### Setting the share of Ga replaced by In to reach a chosen elastic constant C33 in AlGa3O6 (R3)

At which share of Ga replaced by In does the elastic constant C33 of AlGa3O6 (R3) come to 241.10 GPa? We accept results within 2.00 GPa. The calculations use PBEsol in the unnamed plane-wave code. Only the following settings are possible for the runs: 0, 33.3, 66.7 and 100 %.

The first result, at 33.3 %, is 305.86 GPa. The value is too high. With only one run, we do not know which direction helps. We try 66.7 % next and get 245.22 GPa.

The last change was in the right direction. It was not enough, so we go on to 100 %. This gives 240.14 GPa. This is within the tolerance, and the search is finished.